The target is a lattice parameter a of 7.5070 Å for CaRh2 (cubic Laves), within 0.0090 Å. We calculate with PET-OMat-S in UPET to locate the pressure that gives it. Runs are available at 0, 2.5, 5, 7.5 and 10 GPa and at no other setting.

A first calculation at 0 GPa gives 7.5602 Å. It is known that pressure usually shortens the lattice parameters. As the present result is too high, the search continues with 2.5 GPa and finds 7.5117 Å. With this the search reaches 7.5070 Å within the tolerance and stops.